Protocol: finding a chosen formation energy within a set of crystals of three elements

This experiment searches 12 crystals of three elements for a formation energy of -3.4209 eV/atom, allowing 0.1000 eV/atom either way. Each candidate is calculated separately with r2SCAN, using GPAW. The mean atomic mass of each candidate is already known and is listed below.

| candidate | structure | mean atomic mass (u) |
|---|---|---|
| LuTaO4 | Pc | 70.0 |
| LuNbO4 | P2/c | 55.3 |
| TaW5N6 | P3m1 | 98.7 |
| TaAgN2 | R-3m | 79.2 |
| Nb3AsP2 | Cc | 69.3 |
| Sc3C2F | P-3m1 | 29.6 |
| SrSnP | P4/nmm | 79.1 |
| RbSrCl3 | P4/mbm | 55.9 |
| TaNbS5 | Pm | 62.0 |
| TaWSi4 | Cmmm | 79.5 |
| AlW2C | P6_3/mmc | 101.7 |
| LaAlO3 | cubic perovskite | 42.8 |

Among crystals of three elements, a higher mean atomic mass has mostly gone together with a higher formation energy in earlier results. The search uses this as a guide.

The first run is for TaW5N6 and gives -0.2347 eV/atom.

The value is too high, so the search turns to a lower mean atomic mass: RbSrCl3, at 55.9 u, gives -2.5890 eV/atom.

A linear estimate from the last two results places the target near a mean atomic mass of 40.8 u. The closest remaining candidate is LaAlO3, with 42.8 u, which yields -3.5895 eV/atom.

The value is too low. We move to a higher mean atomic mass and take LuNbO4 (55.3 u), which gives -3.4466 eV/atom.

The deviation is within the tolerance. The crystal sought has therefore been found after four runs.